Here is how I looked for the biaxial strain in the (11-20) plane that brings the density of VBC (P-6m2) to 5.417 g/cm³, within 0.010 g/cm³. All runs used MACE-MPA-0 in MACE. Keep in mind that the calculations can only be done at -1.2, 0, +1.2 and +2.4 %.

Starting at −1.2 %, the calculation gave 5.580 g/cm³. With the current value too high, and given that stretching a crystal usually lowers its density, the sensible next step was 0 %. It produced 5.495 g/cm³. A straight line through the last two runs reaches the target at about +1.1 %. The nearest setting available is +1.2 %, which gave 5.412 g/cm³. With that, the target of 5.417 g/cm³ is met within the tolerance, and the search is done.